# Worked solution: matching the density of Ga4TeSe2S (P3m1) by choice of biaxial strain in the (0001) plane

I search for the biaxial strain in the (0001) plane at which the density of Ga4TeSe2S (P3m1) comes to 5.12 g/cm³, accepting a deviation of 0.01 g/cm³. Each run is a PBE+D3(BJ) calculation in the unnamed code. The settings available to me are -3.6, -2.4, -1.2 and 0 %, and nothing in between.

A first run at −3.6 % yields 5.21 g/cm³. So far the value is too high. From physics, stretching a crystal usually lowers its density. I therefore continue with −1.2 %, and the result is 5.03 g/cm³.

From the last two points, a straight line gives roughly −2.4 %. The closest setting I can use is −2.4 %, and it gives 5.12 g/cm³. I am now within the tolerance of the target and stop after three runs.